## Setting the pressure to match a wanted minimum direct gap for ZnTe (wurtzite)

At what pressure does ZnTe (wurtzite) reach a minimum direct gap of 2.489 eV, to within 0.010 eV? To find out, we run HSE06@PBE calculations in GPAW 26.7.0 at several settings. The structures used here were relaxed beforehand with PBEsol. Calculations are possible at 0, 1.5, 3 and 6 GPa, and at no other settings.

The first run, at 0 GPa, gives 2.226 eV.

With the first run at the end of the range already too low, every remaining candidate lies on one side. The workflow picks 1.5 GPa and obtains 2.384 eV.

Going by a straight line through the two latest results, the target should be at roughly 2.5 GPa. So we take 3 GPa, the nearest available, and obtain 2.462 eV.

The direction is right and the step was too short. Going on to 6 GPa, we get 2.534 eV.

The search ends without a match. The target 2.489 eV lies between the results for 3 GPa and 6 GPa, which are neighbouring settings, but neither result is within the tolerance. The closest is 3 GPa, with 2.462 eV. A straight line between the two results reaches the target at about 4.1 GPa.